The question was which of 14 crystals that contain potassium had a density of 5.71 g/cm³, within 0.10 g/cm³. We calculated the density one candidate at a time, with PBE in VASP. The mean atomic mass was already known for every candidate. It is listed below.

| candidate | structure | mean atomic mass (u) |
|---|---|---|
| K2AlRu4 | P4mm | 73 |
| K3TbTe2 | R-3m | 89 |
| KZr2Cl6 | P-3m1 | 48 |
| KSi2 | P4/mmm | 32 |
| K3Cd2Os | P4mm | 89 |
| K2SiSb3 | R-3m | 79 |
| KP3 | R-3m | 33 |
| KSb3 | Cu3Au type | 101 |
| KHf2O2 | P6/mmm | 86 |
| K2ScZnC6N6 | Fm-3m | 22 |
| KC | P-62m | 26 |
| K2Be2Pt | P4mm | 58 |
| KGe3 | I-4m2 | 64 |
| K2MgGaC6N6 | Fm-3m | 21 |

We relied on a trend seen in crystals that contain potassium. Where the mean atomic mass was higher, the density was mostly higher too. The next candidate was picked on that basis. First came KP3. Its density was 1.61 g/cm³. This was too low. We picked K3TbTe2, with a higher mean atomic mass of 89 u. The result was 4.15 g/cm³. The value fell short, so we moved to a higher mean atomic mass. KSb3, at 101 u, gave 5.76 g/cm³. That result lay within the tolerance. This was the crystal looked for, found after three runs.